Using TPSS in VASP, we compute the electron affinity of 9 films that contain aluminium one by one until a candidate reaches 3.7 eV within 0.1 eV. Before computing these values, we optimize the structures with r2SCAN.

For each candidate, the band gap is known from earlier calculations, as the following table shows.

| candidate | crystal structure | film | band gap (eV) |
|---|---|---|---|
| GaAlN2(100) | Pca2_1 | 13.6 Å | 2.3 |
| AlGa2Sb3(100) | Imm2 | 4.3 Å | 1.2 |
| AlGa2SbAs2(11-20) | P3m1 | 10.3 Å | 0.7 |
| Al4GaSb5(100) | Imm2 | 8.7 Å | 0.8 |
| Li5AlO4(010) | Pmmn | 9.6 Å | 3.4 |
| AlBN2(11-20) | P3m1 | 5.7 Å | 2.6 |
| Al2InSb3(010) | Imm2 | 13.3 Å | 0.7 |
| ScAlN2(11-20) | P3m1 | 10.0 Å | 2.3 |
| AlP(110) | zinc blende | 17.4 Å | 1.3 |

The choice of candidates follows a trend seen in earlier results for films that contain aluminium. In these, a larger band gap usually comes with a smaller electron affinity. For AlBN2(11-20), the first candidate, the calculation gives 2.5 eV. The result lies below the target, which points to AlGa2Sb3(100) with its smaller band gap of 1.2 eV. It yields 3.7 eV. The value matches the target of 3.7 eV within the tolerance, so this crystal ends the search after two runs.